This memo tracks a search on TaNb3O8 (C222). The pressure is varied until the volume per atom is 11.534 Å³ within 0.050 Å³. All runs use PET-OMAD-S in UPET 0.3.1. The run grid is fixed at 0, 4, 8 and 16 GPa. Points between these settings cannot be run.

At 0 GPa, the first calculation gives 11.834 Å³. The last result was too high. The next step follows because pressure lowers the volume per atom. It is 4 GPa, which gives 11.538 Å³. The target was 11.534 Å³. This result is within the tolerance, so the search stops.